## Target volume per atom of BN (P6_3/mmc) via control of strain along [1-100] under uniaxial stress

Objective: find the strain along [1-100] under uniaxial stress at which the volume per atom of BN (P6_3/mmc) reaches 9.04 Å³ within 0.01 Å³. Each run is a rev-vdW-DF2 calculation in VASP. Runs are available only at the following settings: 0, +0.5, +1 and +1.5 %.

Run 1, at 0 %: 8.93 Å³. As stretching a crystal usually gives it more volume, a value that is too low indicates on which side to continue. The next run uses +1 % and yields 9.01 Å³.

Assuming a linear dependence between the last two runs gives +1.37 %. The closest setting available, +1.5 %, yields 9.04 Å³. The search is terminated: the tolerance is satisfied after three runs.

The table records each run in the sequence in which it was performed.

```
strain (%)	volume per atom (Å³)
0	8.93
1	9.01
1.5	9.04
```